The task is to find, among 11 crystals that contain bromine, one with an effective hole mass of 1.28 mₑ (within 0.04 mₑ). Candidates are calculated one by one using PBE in FLEUR. For reference, the table below gives the minimum direct gap of the candidates, taken from earlier calculations.

| candidate | structure | minimum direct gap (eV) |
|---|---|---|
| LiAg3Br2Cl2 | P4mm | 2.4 |
| NaAgIBr | R3m | 2.0 |
| CuBr | zinc blende | 0.4 |
| RbSnBr3 | cubic perovskite | 0.6 |
| KAuBr2 | P-3m1 | 1.0 |
| RbKIBr | P4/mmm | 4.0 |
| Rb3BrCl2 | P-3m1 | 4.5 |
| Ag2BrF | P4/nmm | 1.7 |
| Tl12Br8NF | P4/m | 1.0 |
| Ag3HBr2 | P-3m1 | 0.6 |
| PbBrF | P4/nmm | 2.7 |

In earlier results for crystals that contain bromine, the effective hole mass was mostly larger where the minimum direct gap was larger. This helps decide which candidate to try.

We start with LiAg3Br2Cl2 and get 0.57 mₑ. The value falls short, so we pick Rb3BrCl2, with a larger minimum direct gap of 4.5 eV. Its result is 1.56 mₑ. The linear estimate is a minimum direct gap of about 3.9 eV. RbKIBr, whose minimum direct gap is 4.0 eV, comes nearest and gives 1.30 mₑ. That fits the target of 1.28 mₑ. The crystal is found after three runs.